NbW3S8 (Cm): dependence of the mean nearest-neighbour distance on strain along [010] under uniaxial stress

Target: a mean nearest-neighbour distance of 2.4161 Å (tolerance 0.0007 Å) for NbW3S8 (Cm), adjusted through the strain along [010] under uniaxial stress. Method: rev-vdW-DF2, VASP 6.6.1. The computed settings are restricted to -3, -2, -1 and 0 %.

The search starts at -3 %, with a result of 2.4072 Å. Because stretching a crystal usually moves its atoms apart and the present value is too low, setting -2 % was taken next. It gave 2.4116 Å. The last two results, connected by a straight line, meet the target at about -1.0 %. At -1 %, the closest available setting, the result is 2.4162 Å. The run at -1 % gives 2.4162 Å, which meets the target of 2.4161 Å. The search required three runs.